Share of Co replaced by Rh as a control on the density of Al2CoRu (P4/mmm)

At which share of Co replaced by Rh does the density of Al2CoRu (P4/mmm) come to 7.0 g/cm³, within 0.1 g/cm³? Calculations with PET-OMat-S in UPET 0.3.1 are used to answer this. The available settings were limited to 0, 33.3, 66.7 and 100 %.

With the setting at 33.3 %, the first result is 7.3 g/cm³. Since the value is above the target and a single run gives no direction, a second run follows at 0 %, giving 7.0 g/cm³. That result lies close enough to 7.0 g/cm³, so no further run is needed.